Target transverse strain of MgZnO2 (Cm): scan over strain along [010] under uniaxial stress

We searched for the strain along [010] under uniaxial stress that brought the transverse strain of MgZnO2 (Cm) to −0.85 %, within 0.08 %, using SevenNet-0 calculations in SevenNet. Runs were limited to -2.4, -1.2, +1.2 and +2.4 %, and the answer was sought among these settings only.

Starting at −1.2 %, the calculation returned 0.41 %. The result was too high, and it is known that a crystal that is stretched in one direction usually shrinks across it. The search therefore moved to +1.2 %, which gave −0.42 %. A linear estimate from the last two runs put the target at about +2.4 %, so we ran at +2.4 %, the closest setting available. It gave −0.84 %. That result was close enough to −0.85 %, so the search stopped after three runs.